The question here was which of the 11 crystals of space group Cm reaches a Debye temperature of 154 K to within 10 K. I used MACE-MPA-0 in MACE and calculated the candidates one after the other.

Earlier calculations give the mean nearest-neighbour distance for every candidate. I list them below.

```
candidate,mean nearest-neighbour distance (Å)
Ta2Nb3N5,2.22
Al2Ga4P3N3,2.08
Y5ScAs3Te3,2.88
Hf2Si2SO7,1.75
Y2GeSnO7,1.92
Mg2Cd3HgTe6,2.85
Sc2AlN3,2.02
Ga2In4SbAs2P3,2.53
YSc3In2N6,2.25
Co7PtSiGe7,2.34
Mg2Al3InO8,1.93
```

Earlier results for crystals of space group Cm show that those with a larger mean nearest-neighbour distance mostly have a lower Debye temperature. I used this to guide my choice.

My first calculation was for Ga2In4SbAs2P3, with a result of 252 K. To bring the result down, I went to Mg2Cd3HgTe6, which has a larger mean nearest-neighbour distance (2.85 Å). Its result was 156 K. That meets the target of 154 K within the tolerance, so this is the crystal I wanted, found after two runs.